At which biaxial strain in the (001) plane does the band gap of GeO2 (rutile) reach 2.84 eV, within 0.03 eV? Calculations with HSE06@PBE in GPAW 26.7.0 answer this. We take the structures as relaxed with PBE and do not relax them again. We can compute the crystal only at -3, -1.5, 0, +1.5 and +3 %.

Starting at -1.5 %, we get 3.11 eV. Too high. To find the direction, we add a run at -3 % and obtain 3.29 eV. The last step went the wrong way, so we try +1.5 %, on the other side. It gives 2.85 eV. That is within the tolerance, so the search stops here.